### Control of the density of GeSn2N4 (P2_1/m) by the strain along [001] under uniaxial stress

At which strain along [001] under uniaxial stress does the density of GeSn2N4 (P2_1/m) reach 5.555 g/cm³, within 0.004 g/cm³? MACE-MPA-0 calculations in MACE answer this. Calculations are available only at the following settings: -2, -1, 0, +1 and +2 %.

At 0 %, the first run yields 5.596 g/cm³.

Because stretching a crystal usually lowers its density and the value so far is too high, +2 % is the setting to try next. It gives 5.555 g/cm³.

The target of 5.555 g/cm³ is thus met within the tolerance, and the search stops here.